# Which strain along [001] under uniaxial stress brings Si2Ge3Sn (I-4m2) to the set uniaxial stress

Target: a uniaxial stress of 0.164 GPa for Si2Ge3Sn (I-4m2), within 0.070 GPa, to be reached by adjusting the strain along [001] under uniaxial stress. Runs use PET-OMat-S in UPET. The settings open to us are limited to -1, -0.5, +0.5 and +1 %.

At −1 % the result is −0.858 GPa. Current result too low, and more stretching needs more tensile stress, so the search moves to +0.5 %. Result: 0.189 GPa.

Target reached within the tolerance after two runs, so no further runs are needed. Between the runs, exactly 0.164 GPa corresponds to about +0.464 %.